This section finds the biaxial strain in the (0001) plane that gives CdHgTeS (P3m1) a volume per atom of 29.35 Å³, within 0.03 Å³. All runs used PBEsol as implemented in VASP. Only -1.5, -1, -0.5 and 0 % are available as settings for the runs.

The first run, at 0 %, gives 29.69 Å³.

The current result is too high. Because stretching a crystal usually gives it more volume, the search moved to −0.5 %, which gave 29.52 Å³.

A straight line through the last two runs reaches the target at about −1.00 %. The nearest available setting is −1 %, which gives 29.34 Å³.

This meets the target within the tolerance. The search required three runs.

All runs described above are collected in the following table, in order.

```
strain (%)  volume per atom (Å³)
0                          29.69
−0.5                       29.52
−1                         29.34
```